The question is which of 9 crystals of two elements reaches a minimum direct gap of 1.78 eV, within 0.10 eV. Candidates are calculated one after another using r2SCAN in GPAW 26.7.0. Structures were relaxed beforehand with PBE. Known mean atomic mass of each candidate:

```
candidate	mean atomic mass (u)
GaSb (wurtzite)	95.74
SiGe3 (P3m1)	61.49
K3Sb (P6_3/mmc)	59.76
ZnSe (P6_422)	72.18
MgSe (wurtzite)	51.64
SiGe (Pmma)	50.36
CdTe (P3_121)	120.00
SiO2 (P6_222)	20.03
In2O3 (R-3c)	55.53
```

Earlier results for crystals of two elements show that those with a higher mean atomic mass mostly have a smaller minimum direct gap. This guides the choice.

1. The search begins with K3Sb, whose minimum direct gap is 0.77 eV.
2. To raise the result, the next crystal has a lower mean atomic mass: SiGe, at 50.36 u. Its calculation gives 0.82 eV.
3. That is below the target, so the next candidate should have a lower mean atomic mass: SiO2, whose mean atomic mass is 20.03 u. It gives 6.40 eV.

Nothing found after three runs. Going by the results and the search rule, the mean atomic mass sought lies between 20.03 u and 50.36 u. No remaining candidate sits in that interval. The nearest result was that of SiGe, 0.82 eV.